Task: find, among 13 crystals of space group P3m1, a crystal whose lattice parameter a is 3.17 Å (tolerance 0.05 Å). Method: LDA, program: Quantum ESPRESSO, one candidate per run. Known in advance for every candidate: the mean atomic mass.

| candidate | mean atomic mass (u) |
|---|---|
| Ta2VCN2 | 75 |
| Ga2BSb3 | 86 |
| AlB2SbP2 | 39 |
| Cd8SeS7 | 75 |
| Ga2BP3 | 41 |
| AlIn2Sb3 | 104 |
| PtSeS | 102 |
| AlB2PN2 | 18 |
| Ga2BAs3 | 63 |
| MgSnN2 | 43 |
| BaBeTe2 | 100 |
| MoSi2C3 | 31 |
| Ni2AuPtSi2 | 94 |

For crystals of space group P3m1, earlier results indicate that the lattice parameter a is mostly larger where the mean atomic mass is higher. The choice of candidates follows this trend.

1. BaBeTe2 is calculated first and gives 4.30 Å.
2. Too high, so a lower mean atomic mass is chosen: AlB2SbP2, at 39 u. Result: 3.56 Å.
3. The value is above the target. The next candidate, AlB2PN2, has a lower mean atomic mass of 18 u and yields 2.95 Å.
4. A straight line through the last two results puts the target at a mean atomic mass of about 26 u. Of the remaining candidates, MoSi2C3 comes nearest (31 u). It gives 3.07 Å.

After four runs, the search stops here. The rule and the results so far place the mean atomic mass of the wanted crystal between 31 u and 39 u. No untried candidate has a mean atomic mass in that range. The closest value came from MoSi2C3, with 3.07 Å.